# The pressure at which Sc2Ge2Te5 (P-3m1) reaches a target minimum direct gap

At which pressure does the minimum direct gap of Sc2Ge2Te5 (P-3m1) come to 0.455 eV, within 0.020 eV? I answered this with calculations using rev-vdW-DF2 in VASP. Only 0, 2, 4 and 6 GPa can be used as settings.

The first run, at 0 GPa, gives 0.780 eV. First run: an extreme setting, and the value is too high. There is nothing further out in that direction, so the search moves the other way. 2 GPa gives 0.650 eV. The change was in the right direction but too small. Going further, to 4 GPa, gives 0.550 eV. A linear estimate from the last two points gives about 5.9 GPa, so I chose the nearest available setting, 6 GPa. This yields 0.464 eV. This is within the tolerance of the target, so I stopped the search here.